This workflow looks for the biaxial strain in the (001) plane that brings the volume per atom of VWC2 (Pmm2) to 9.37 Å³, with a tolerance of 0.03 Å³. The calculations use optB88-vdW in CP2K. The set of settings for which runs can be carried out is fixed to -4.5, -3, -1.5 and 0 %.

A first run is made at 0 %. It gives 9.98 Å³. A result that is too high can be corrected with a known relation, namely that stretching a crystal usually gives it more volume. Following it, the search continues at −1.5 %, which gives 9.78 Å³. A linear estimate from the last two results places the target near −4.6 %. The next run is therefore at −4.5 %, the closest setting available, and it gives 9.38 Å³. With this result inside the tolerance, the workflow stops, having used three runs in total.